Determination of the strain along [110] under uniaxial stress that yields a prescribed uniaxial stress in SiC (zinc blende)

A sequence of runs with r2SCAN in GPAW is carried out to identify the strain along [110] under uniaxial stress at which the uniaxial stress of SiC (zinc blende) equals -10.28 GPa within 1.00 GPa. The settings considered here are restricted to -2, -1, +1 and +2 %.

At -1 %, a value of -4.98 GPa is obtained. It is known that more stretching needs more tensile stress. With the current value too high, the calculation was therefore repeated at -2 %, which yielded -10.25 GPa. With this value, the target of -10.28 GPa is met within the tolerance, so the search was ended after two runs.